Runs with MACE-MPA-0 in MACE are used to locate the pressure at which the density of Nb (bcc) equals 8.984 g/cm³, within 0.030 g/cm³. The calculations can be done at 0, 3, 6, 9 and 12 GPa and at no other settings.

Run 1, at 0 GPa, gives 8.454 g/cm³. With the value too low, 6 GPa is taken next, since pressure raises the density. Obtained: 8.751 g/cm³. The last two runs, joined by a straight line, put the target near 10.7 GPa. At 12 GPa, the nearest setting, the result is 9.003 g/cm³. That meets the target 8.984 g/cm³ within tolerance. Search stopped after three runs.